# Which of the crystals of space group C2/m has the formation energy we are after?

The task is to find, among 9 crystals of space group C2/m, a crystal whose formation energy is -1.521 eV/atom within 0.060 eV/atom. We use PBEsol in GPAW and calculate one candidate after the other. We already know the mean atomic mass of all candidates. They are listed below.

| candidate | mean atomic mass (u) |
|---|---|
| IrTe2 | 149.1 |
| Ta2MnSnO8 | 55.3 |
| Ge6Te3Se2S | 84.0 |
| VWGe4 | 87.6 |
| VW2Ge6 | 94.9 |
| MnSb4 | 108.4 |
| Pt4SiGe | 146.8 |
| Sc4AlInN6 | 33.8 |
| YInN2 | 57.9 |

We pick candidates with one trend in mind. In earlier results for crystals of space group C2/m, a higher mean atomic mass mostly came with a higher formation energy.

1. Our first run is for Ge6Te3Se2S, which gives -0.166 eV/atom.
2. The value is too high, so we choose Sc4AlInN6, which has a lower mean atomic mass of 33.8 u. The calculation gives -1.505 eV/atom.

That meets the target of -1.521 eV/atom within the tolerance, so this is the crystal we wanted.